Searching films with (11-20) faces for a chosen surface energy

We have 10 films with (11-20) faces. We want one whose surface energy is 0.7 J/m², give or take 0.1 J/m². Candidates are calculated one by one with PBEsol in GPAW 26.7.0.

We start from known values. Earlier calculations give the mean nearest-neighbour distance listed here for each candidate.

```
candidate         crystal structure   film  mean nearest-neighbour distance (Å)
PtRh(11-20)                    R-3m  6.8 Å                                 2.62
CoRh(11-20)                    R-3m  5.2 Å                                 2.45
AgRu(11-20)                 WC type  8.1 Å                                 2.53
SnPbTeS(11-20)                  R3m  6.5 Å                                 2.72
TiWC(11-20)                    P3m1  4.5 Å                                 2.03
ZnSnN2(11-20)                  P3m1  3.4 Å                                 1.93
TaNbC2(11-20)                 P-6m2  4.5 Å                                 2.09
SrSi2(11-20)              CdI2 type  9.9 Å                                 2.67
TiNiSi4(11-20)                 R-3m  7.3 Å                                 2.33
Cd2HgTeS2(11-20)               P3m1  8.6 Å                                 2.53
```

Among films with (11-20) faces, a larger mean nearest-neighbour distance mostly goes with a lower surface energy. We use this to choose the next candidate. ZnSnN2(11-20) comes first. Its surface energy is 1.1 J/m². That is too high. So we pick a crystal with a larger mean nearest-neighbour distance: TiWC(11-20), whose mean nearest-neighbour distance is 2.03 Å. It gives 3.5 J/m². The result for TiWC(11-20) moved away from the target, against the rule of thumb. So the mean nearest-neighbour distance is not all that counts. We carry on. A larger mean nearest-neighbour distance should bring the value down. So we try SnPbTeS(11-20), at 2.72 Å. The result is 0.4 J/m². Drawing a straight line through the last two results suggests a mean nearest-neighbour distance of about 2.65 Å. Next is SrSi2(11-20), which comes nearest with 2.67 Å. It returns 0.7 J/m². That is the crystal we wanted. It took four runs.